## Finding the pressure that gives RbI (rock salt) the wanted density

The goal is a density of 3.50 g/cm³ for RbI (rock salt), within 0.02 g/cm³. We change the pressure and calculate the density with PBE, using CP2K 2026.2. The available settings are 0, 0.5, 1 and 1.5 GPa. No other values can be used.

The search starts at 0 GPa, with a result of 3.35 g/cm³.

With 0.5 GPa we get 3.50 g/cm³. We chose this setting because the last value was too low and pressure raises the density.

We are close enough to 3.50 g/cm³ now, so we stop. In total we made two runs.